Finding the biaxial strain in the (0001) plane that gives CrAgTeSe (R3m) a target mean nearest-neighbour distance

Which biaxial strain in the (0001) plane brings the mean nearest-neighbour distance of CrAgTeSe (R3m) to 2.4442 Å, within 0.0004 Å? Calculations with PBEsol in GPAW can answer this. It should be said that the calculations are restricted to -3, -1.5, 0, +1.5 and +3 %.

At -3 %, the calculation gives 2.4432 Å.

Because stretching a crystal usually moves its atoms apart, and the current value is too low, the appropriate next step is -1.5 %. The run there gives 2.4443 Å. This lies within the tolerance, so the search ends here.